For Si4SnC5 (I-4m2) we seek the pressure that brings its lattice parameter a to 3.163 Å, allowing a tolerance of 0.004 Å. The calculations are run with PBE in CP2K. We are restricted to the settings 0, 5, 10 and 15 GPa, since runs are possible at these and at no others.

The first run, at 0 GPa, gives 3.189 Å.

It is known that pressure usually shortens the lattice parameters. With the present result too high, that points us towards 5 GPa, and the calculation there gives 3.163 Å. This lies within the tolerance, so we are finished after two runs.